Determination of the number of layers that yields a prescribed minimum direct gap in ZnCl2 (P4_2/nmc)

For ZnCl2 (P4_2/nmc), the number of layers giving a minimum direct gap of 3.928 eV within 0.030 eV is searched for, using vdW-DF-cx as implemented in SIESTA 5.4.2. The settings considered here are restricted to 1, 2, 3 and 5 layers.

At 3 layers, a value of 4.061 eV is obtained.
The value is too high. To determine which way the setting should be changed, a further run is performed at 5 layers, which gives 3.939 eV.
The result is therefore sufficiently close to the target of 3.928 eV, and no further runs were needed.